We searched for the pressure that gave AlB7N8 (Imm2) a band gap of 2.48 eV, within 0.02 eV. The calculations used PBE+D3(BJ) in Quantum ESPRESSO. We could run the calculations at 0, 1.5, 3 and 6 GPa and at no other settings.

First we tried 0 GPa. That gave 2.60 eV.
The first run had used the setting at one end of the range. Its result was too high. Only settings on one side were left. The next was 1.5 GPa. It gave 2.48 eV.
That fell within the tolerance. No further run was needed.